To find which of 13 crystals that contain indium has an effective electron mass of 0.11 mₑ within 0.02 mₑ, I calculated the effective electron mass for one candidate at a time with PBE+D3(BJ) in CP2K. Before these calculations, the structures had been relaxed with a different method, r2SCAN. Earlier calculations give the following band gaps for the candidates:

| candidate | band gap (eV) |
|---|---|
| NaSrIn3P4 (P-43m) | 0.312 |
| LiInSe2 (I-42d) | 1.628 |
| In2Ge2O7 (Fd-3m) | 1.363 |
| AlGaInSb3 (Cc) | 0.355 |
| MgAlInO4 (Imma) | 2.668 |
| InBr3 (R-3c) | 1.167 |
| InCl3 (R-3c) | 2.016 |
| AlGa2In3As2P4 (Cm) | 0.681 |
| AlGaInAsP2 (Cm) | 0.981 |
| LiInTe2 (I-42d) | 1.387 |
| Al2In3Sb5 (C2) | 0.353 |
| LiInS2 (I-42d) | 2.212 |
| InF3 (R-3c) | 4.151 |

What helps in picking candidates is that, for crystals that contain indium, earlier results mostly pair a larger band gap with a larger effective electron mass.

1. The calculation for AlGa2In3As2P4, the first candidate, gives 0.07 mₑ.
2. To bring the value up, the next candidate needs a larger band gap. That is AlGaInAsP2, with 0.981 eV, which gives 0.10 mₑ.

So this crystal is the one, found after two runs.